### Finding a crystal with a chosen shear modulus among crystals that contain aluminium

I searched 14 crystals that contain aluminium for a shear modulus of 74 GPa, allowing 2 GPa either way, calculating one candidate at a time with SevenNet-0 in SevenNet 0.13.0.

Each candidate's formation energy is known from earlier calculations and is given in the following table.

```json
[
  {"candidate": "Al3AsN2 (P3m1)", "formation energy (eV/atom)": -0.83},
  {"candidate": "Zn2AlIn3O8 (R-3m)", "formation energy (eV/atom)": -1.77},
  {"candidate": "Zr10Al3Sn3 (P-62m)", "formation energy (eV/atom)": -0.48},
  {"candidate": "AlGa3In2N6 (P3m1)", "formation energy (eV/atom)": -0.41},
  {"candidate": "TaNbAl2Se8 (C2/m)", "formation energy (eV/atom)": -0.64},
  {"candidate": "Zr4AlGeC2 (P-6m2)", "formation energy (eV/atom)": -0.75},
  {"candidate": "Al6SbAsP4 (Cm)", "formation energy (eV/atom)": -0.52},
  {"candidate": "TiTa2Al9 (C2/m)", "formation energy (eV/atom)": -0.35},
  {"candidate": "Al3SbAsP (Cm)", "formation energy (eV/atom)": -0.42},
  {"candidate": "YSc4Al2N7 (Cm)", "formation energy (eV/atom)": -1.62},
  {"candidate": "Li3Al2GaO6 (C2/m)", "formation energy (eV/atom)": -2.50},
  {"candidate": "Al4BAs5 (Imm2)", "formation energy (eV/atom)": -0.30},
  {"candidate": "Al5NiCu4 (C2/m)", "formation energy (eV/atom)": -0.32},
  {"candidate": "Al5CuAg (P-6m2)", "formation energy (eV/atom)": -0.05}
]
```

I chose candidates using a trend from earlier results for crystals that contain aluminium. Within this group, a higher formation energy is mostly accompanied by a lower shear modulus. The first candidate was TiTa2Al9. Its shear modulus came out as 26 GPa. Since the result was too low, the next candidate needed a lower formation energy. I chose Zn2AlIn3O8, with -1.77 eV/atom, and got 56 GPa. That is too low, so I moved to a crystal with a lower formation energy: Li3Al2GaO6, at -2.50 eV/atom. It gave 73 GPa. Since this result is within the tolerance, I stopped here. This is the crystal the search was for.